Which of 11 crystals that contain aluminium has a Young's modulus of 251.7 GPa, within 8.0 GPa? Calculations in UPET with PET-OMat-S answer this, one candidate after another. We already have the volume per atom of each candidate from earlier calculations. The values are as follows.

```
candidate	volume per atom (Å³)
AlGa7Au4 (Amm2)	19.6
AlGa3In2Sb5As (Cm)	31.1
AlBPN (P3m1)	11.6
AlAgTeS (I2_12_12_1)	26.3
Al4PN3 (P-43m)	12.9
Al4In3As4P3 (R3m)	24.7
AlGaNi4Re2 (C2/m)	12.6
Al4In4Sb5As3 (P3m1)	30.7
Sc3Al3Ga2Pt (P-62m)	17.9
Al3InN4 (P4/mmm)	9.8
AlIn3BiAs3 (R3m)	30.4
```

Among crystals that contain aluminium, a larger volume per atom mostly goes with a lower Young's modulus. Earlier results show this. We use it to choose the next candidate.

The first candidate is Al4PN3. Its Young's modulus comes out at 210.8 GPa. The value lies below the target. So the next candidate should have a smaller volume per atom. We take Al3InN4, whose volume per atom is 9.8 Å³. The result is 328.5 GPa. Drawing a straight line through the two latest results gives a volume per atom of about 11.8 Å³. The nearest candidate left is AlBPN, with a volume per atom of 11.6 Å³. Its result is 252.1 GPa. This value is close enough to 251.7 GPa. The search is complete after three runs.